This section looks for an isotopically pure lattice thermal conductivity at 300 K of 2.36 W/(m K), within 0.07 W/(m K), among 9 crystals of space group P4/nmm. We compute the isotopically pure lattice thermal conductivity at 300 K of each candidate separately, with PBEsol in Quantum ESPRESSO.

Earlier calculations provide the transverse speed of sound for each candidate, as listed in the table.

```
candidate  transverse speed of sound (km/s)
CaClF                                   3.1
LiBeAs                                  3.2
NaZnP                                   2.8
NaMgAs                                  2.7
NaZnAs                                  2.3
KMgAs                                   2.6
BaClF                                   2.1
KLiTe                                   2.0
SrClF                                   2.6
```

Earlier results for crystals of space group P4/nmm show that those with a higher transverse speed of sound mostly have a higher isotopically pure lattice thermal conductivity at 300 K. This guides the choice of candidate. The first candidate is BaClF. Its isotopically pure lattice thermal conductivity at 300 K comes out at 2.73 W/(m K). The value exceeds the target. A lower transverse speed of sound is called for. KLiTe has 2.0 km/s and gives 2.36 W/(m K). This crystal meets the target of 2.36 W/(m K). No more candidates need testing.